A target surface energy among films with (11-20) faces

The task is to find, among 11 films with (11-20) faces, one whose surface energy is 1.96 J/m², within 0.08 J/m². Candidates are calculated one after another with PET-OMAD-S in UPET.

We start from the mean nearest-neighbour distance of each candidate, known from earlier calculations:

| candidate | crystal structure | film | mean nearest-neighbour distance (Å) |
|---|---|---|---|
| Ca2SbCl(11-20) | P3m1 | 6.9 Å | 2.79 |
| CdHg4Te4Se(11-20) | R3m | 9.1 Å | 2.72 |
| LiTaO3(11-20) | R3c | 7.8 Å | 1.90 |
| NaAuSe(11-20) | P6_3/mmc | 4.4 Å | 2.57 |
| Y2ScInN4(11-20) | R-3m | 6.8 Å | 2.15 |
| WSiC2(11-20) | R3m | 7.7 Å | 1.88 |
| Zr3HfN4(11-20) | P-6m2 | 7.9 Å | 2.15 |
| LiCuBrCl(11-20) | P3m1 | 7.8 Å | 2.30 |
| SiGeC(11-20) | P3m1 | 5.0 Å | 1.84 |
| Al2In3P5(11-20) | R3m | 8.2 Å | 2.41 |
| Mg2CdHgTe4(11-20) | P3m1 | 9.2 Å | 2.75 |

The choice is guided by earlier results for films with (11-20) faces, where a larger mean nearest-neighbour distance mostly went along with a lower surface energy. For WSiC2(11-20), the first crystal calculated, the surface energy is 2.27 J/m². The last value is too high. A larger mean nearest-neighbour distance points to Y2ScInN4(11-20), at 2.15 Å, which gives 2.01 J/m². That matches the target within the tolerance. This crystal is the one we were looking for.